### Picking a crystal by its effective electron mass from crystals that contain zinc

One of 8 crystals that contain zinc is wanted whose effective electron mass is 0.124 mₑ within 0.020 mₑ. The effective electron mass comes from PBE runs in GPAW, one crystal per run. For every candidate, the band gap is already available from previous calculations and is listed below.

```
candidate            band gap (eV)
Zn2CdS3 (P3m1)                 1.4
Zn2Cd2GeSnO8 (Pmm2)            0.5
Mg2Zn2TeSe3 (Fmm2)             1.6
ZnSe (P3m1)                    1.2
Ta2Zn2O7 (C2/m)                3.4
MgZnSe2 (Cmmm)                 1.8
MgZn4Cd3Se3S5 (Cm)             1.2
ZnGeO2 (Pmn2_1)                1.8
```

Guide for the choice: in earlier results for crystals that contain zinc, the effective electron mass was mostly larger where the band gap was larger. Starting with MgZnSe2, the effective electron mass comes out at 0.157 mₑ. Above the target. Next is Mg2Zn2TeSe3, whose band gap is smaller at 1.6 eV, with a result of 0.138 mₑ. It meets the target 0.124 mₑ, and the search ends with this crystal.